The question is at which biaxial strain in the (010) plane the density of Zr3NbMo2N6 (Cm) reaches 7.630 g/cm³, within 0.010 g/cm³. I answered it with r2SCAN calculations in VASP. The settings available to me are -1, -0.5, 0, +0.5 and +1 %, and nothing in between.

The first run, at +0.5 %, gives 7.682 g/cm³.
Right now the value is too high. Since stretching a crystal usually lowers its density, I moved to +1 %. The value there is 7.628 g/cm³.
This is close enough to 7.630 g/cm³. The search ends after two runs.